Which of 10 crystals that contain zinc has a heat capacity at 300 K of 24.39 J/(K·mol of atoms), within 0.03 J/(K·mol of atoms)? The heat capacity at 300 K is calculated with PET-OMAD-S in UPET, one candidate at a time.

The table below lists the mean nearest-neighbour distance of every candidate, taken from earlier calculations.

| candidate | mean nearest-neighbour distance (Å) |
|---|---|
| Zn2TeS (R3m) | 2.3990 |
| Zn3HgTe4 (P-43m) | 2.6614 |
| TiZn3 (Cu3Au type) | 2.7250 |
| Li2ZnCdAs2 (P-4m2) | 2.6042 |
| CaZnAsF (P4/nmm) | 2.4414 |
| Ba2ZnWO6 (Fm-3m) | 2.1359 |
| MgZn2TeSe2 (P3m1) | 2.4852 |
| MgZn2Se3 (I-4m2) | 2.4672 |
| BaZnAsF (P4/nmm) | 2.5926 |
| Zn2TeS (P-4m2) | 2.4266 |

Earlier results show a trend for crystals that contain zinc. Those whose mean nearest-neighbour distance is larger mostly have a higher heat capacity at 300 K, and this guides the selection.

We start with CaZnAsF: 23.72 J/(K·mol of atoms).

Too low. Next is BaZnAsF, whose mean nearest-neighbour distance is larger at 2.5926 Å. Result: 24.37 J/(K·mol of atoms).

The search therefore ends: this is the crystal sought.